Using PET-OMAD-S+D3(BJ) in UPET 0.3.1, we search for the pressure at which the volume per atom of Lu2GaInSe6 (P-6m2) equals 25.383 Å³ within 0.100 Å³. In this exercise, calculations are limited to 0, 1.5, 3 and 6 GPa.

The calculation at 6 GPa comes out at 23.507 Å³. So far the value is too low. Since pressure lowers the volume per atom, the next run uses 3 GPa, which gives 24.370 Å³. From a straight line through the last two points, the target should lie near -0.5 GPa. The closest setting we can use is 0 GPa, and there the result is 25.419 Å³. That meets the target of 25.383 Å³ within the tolerance, and the search ends.